Among 10 crystals that contain nitrogen, the search looks for a refractive index of 3.08, within 0.03. Each candidate receives its own calculation with PBE in the unnamed plane-wave code. Each candidate already has a calculated band gap from earlier work, listed here:

| candidate | band gap (eV) |
|---|---|
| ZrSi2N4 (I-42d) | 2.781 |
| B3P2N (Cmc2_1) | 1.695 |
| AgNO3 (R-3c) | 1.759 |
| Zn2SiGeN4 (P2_1) | 2.233 |
| HfSi4GeN8 (Pm) | 2.685 |
| Sc2InN3 (Immm) | 1.157 |
| ScGa5N6 (P3m1) | 1.869 |
| Zn4SiGe3N8 (P1) | 1.825 |
| YGa2N3 (P3m1) | 1.228 |
| YGa5N6 (P3m1) | 1.515 |

Among crystals that contain nitrogen, a larger band gap mostly goes with a lower refractive index, according to earlier results. The search uses this to choose candidates. Starting with YGa2N3, the search obtains 2.69. The value is too low, so Sc2InN3, with a smaller band gap of 1.157 eV, comes next and gives 3.09. This matches the target of 3.08, and the search ends after two runs.